To find out which biaxial strain in the (110) plane gives Co5Pd (P4/mmm) a volume per atom of 11.399 Å³, within 0.020 Å³, we carry out a series of PBEsol calculations in VASP 6.6.1. Calculations are available only at the following settings: -1.5, 0, +1.5 and +3 %.

The first run, at 0 %, gives 11.155 Å³. With the result too low, we can rely on a simple physical fact: stretching a crystal usually gives it more volume. The setting that this suggests next is +3 %, and it gives 11.407 Å³. Since this agrees with 11.399 Å³ within the tolerance, the search is complete after two runs. Exactly 11.399 Å³ would correspond, by interpolation between the runs, to about +2.90 %.